### Matching a wanted refractive index within a set of crystals of space group I-42m

Which of 14 crystals of space group I-42m has a refractive index of 2.47, within 0.04? The refractive index is calculated for one candidate at a time with r2SCAN in the unnamed code. The band gap of each candidate is known from earlier calculations and is listed below.

| candidate | band gap (eV) |
|---|---|
| GaCd2AgS4 | 1.5 |
| Zn2GaCuS4 | 1.7 |
| Be2InCuS4 | 2.1 |
| Mg2GaAgS4 | 2.6 |
| Ca2AlAgS4 | 2.4 |
| K3NbO8 | 3.3 |
| K3TaO8 | 3.9 |
| ZnGa2SiN4 | 3.0 |
| MgCd3S4 | 2.1 |
| NaMg2AlTe4 | 2.9 |
| Mg2AlCuTe4 | 1.9 |
| Zn2AlCuTe4 | 1.6 |
| Be2AlCuS4 | 2.6 |
| LiMg2InS4 | 3.3 |

Among crystals of space group I-42m, a larger band gap has in earlier results mostly gone together with a lower refractive index. The search makes use of this tendency.

Mg2GaAgS4 is calculated first. Its refractive index is 2.18. Being too low, the last result points to a smaller band gap. Mg2AlCuTe4, with 1.9 eV, is calculated next and gives 2.55. Being too high, the last result points to a larger band gap. Be2InCuS4, with 2.1 eV, is calculated next and gives 2.47. This crystal therefore meets the requirement, and the search concludes after three runs.